### Finding the pressure that gives Sb2CO5 (Imm2) a chosen mean nearest-neighbour distance

The question is which pressure brings the mean nearest-neighbour distance of Sb2CO5 (Imm2) to 1.7220 Å, within 0.0006 Å. Runs with LDA in SIESTA 5.4.2 are used to find it. The available runs cover the settings 0, 1.5, 3 and 4.5 GPa. No other setting can be run.

The search begins at 0 GPa, which gives 1.7331 Å. It is known that pressure usually brings the atoms closer together. With the current value too high, this fixes the side on which the next setting lies. The run at 1.5 GPa gave 1.7290 Å.

A straight line through the last two runs reaches the target at about 4.1 GPa. The nearest available setting is 4.5 GPa, which gives 1.7217 Å. The result meets the target of 1.7220 Å within the tolerance. No further run is needed, and the search ends after three runs.